### Adjusting the shear strain between [001] and [110] to set the band gap of MgO (rock salt)

Using M11-L in VASP, we look for the shear strain between [001] and [110] at which the band gap of MgO (rock salt) equals 5.45 eV to within 0.01 eV. Structural relaxation was done beforehand with r2SCAN. We can run the calculation at 0, +1.5, +3 and +4.5 %, and at no other setting.

A first run at 0 % yields 5.64 eV. Because the first run already sat at the end of the range and came out too high, every remaining setting lies on one side of it. We therefore continued with +1.5 % and obtained 5.58 eV. A linear estimate from the last two runs puts the target near +4.8 %. We run at +4.5 %, the closest setting available, and get 5.45 eV. This meets the target of 5.45 eV within the tolerance, so no further runs are needed.